Goal: among 11 crystals that contain tantalum, find one whose exciton binding energy is 0.76 eV within 0.03 eV. Calculations use HSE06+BSE in VASP, one crystal at a time. All crystal structures had been relaxed with r2SCAN before these calculations.

We already have the refractive index at 589 nm with excitons of every candidate from earlier calculations. The table shows them.

| candidate | structure | refractive index at 589 nm, with excitons |
|---|---|---|
| YTaO4 | P2/c | 2.187 |
| Ba2ScTaO6 | Fm-3m | 2.204 |
| Ba3TaNbO8 | R3m | 1.984 |
| Ba2TaInO6 | Fm-3m | 2.129 |
| KTaO3 | R-3 | 1.938 |
| Ba2TaAlO6 | Fm-3m | 2.203 |
| ScTaO4 | P2/c | 2.282 |
| Ba2TaFeO6 | Fm-3m | 2.361 |
| Sr2TaAlO6 | Fm-3m | 2.136 |
| LiTaO3 | cubic perovskite | 2.290 |
| Ta2O5 | Pmmn | 2.277 |

We use a trend from earlier results for crystals that contain tantalum: where the refractive index at 589 nm with excitons is higher, the exciton binding energy is mostly smaller. We start with Ba2TaInO6, which gives 1.18 eV. Above target. Ta2O5 has a higher refractive index at 589 nm with excitons, 2.277, and gives 0.59 eV. A line through the last two points suggests a refractive index at 589 nm with excitons of roughly 2.234. Among those left, Ba2ScTaO6 is closest at 2.204 and gives 0.61 eV. This is too low, so we pick a crystal with a lower refractive index at 589 nm with excitons: Sr2TaAlO6, at 2.136. It gives 0.75 eV. This is the crystal we wanted. We stop here.